## Finding the pressure that gives NaSr2OsS6 (Fm-3m) the wanted volume per atom

Here we search for the pressure that gives NaSr2OsS6 (Fm-3m) a volume per atom of 22.099 Å³, within 0.090 Å³. Each run is a calculation with PBEsol in VASP. For this question, the runs are limited to 0, 1.5, 3 and 6 GPa. Other settings cannot be computed here.

At 6 GPa, the first calculation gives 20.241 Å³. Our result is too low, so we need to move the setting. We know that pressure lowers the volume per atom. That points us to 1.5 GPa, which gives 21.525 Å³. If we draw a straight line through the last two results, it hits the target at about -0.5 GPa. We run the nearest available setting, 0 GPa, and get 22.078 Å³. Good, that lies within the tolerance of the target value. The search ends here.